**Searching crystals of space group Fm-3m for a chosen band gap on the k-point mesh**

Calculations with PBE+U in VASP are used to find which of 8 crystals of space group Fm-3m has a band gap on the k-point mesh of 6.8 eV. Candidates are taken one by one, and a deviation of up to 0.2 eV is accepted. A gap below 0.1 eV counts as zero. The table below gives the formation energy of every candidate, taken from earlier calculations.

\begin{tabular}{lr}
\hline
candidate & formation energy (eV/atom) \\
\hline
KTl2FeF6 & -2.529 \\
Zr3MnO4F6 & -3.708 \\
RbGd3F10 & -4.244 \\
K2TlFeF6 & -2.698 \\
Ti3MnO4F6 & -3.274 \\
Sr2MnBiO6 & -2.301 \\
Hf3MnO4F6 & -3.783 \\
Sr2TaNiO6 & -2.826 \\
\hline
\end{tabular}

For crystals of space group Fm-3m, earlier results show that the band gap on the k-point mesh is mostly smaller where the formation energy is higher. This helps in choosing which candidate to try.

Hf3MnO4F6 is calculated first. The result is 3.5 eV. The value lies below the target, so the next candidate needs a lower formation energy. RbGd3F10, with -4.244 eV/atom, gives 6.8 eV. That settles it: this is the crystal that was looked for.